Finding the shear strain between [100] and [010] that gives Al7Co4CuRh2 (Amm2) the wanted mean nearest-neighbour distance

The question is at which shear strain between [100] and [010] the mean nearest-neighbour distance of Al7Co4CuRh2 (Amm2) reaches 2.476 Å, within 0.001 Å. I answered it with MACE-MPA-0 calculations in MACE. The calculations can only be done at 0, +1.8, +3.6 and +5.4 %. Any answer has to come from that set.

The first setting tried is 0 %, which gives 2.484 Å. That first value was too high, and because it came from the setting at the edge of the range, there's just one direction left to try. +3.6 % came next and gave 2.468 Å. Drawing a straight line through the last two results puts the target at roughly +1.8 %. The closest available setting, +1.8 %, gives 2.476 Å. This one is inside the tolerance, which ends the search.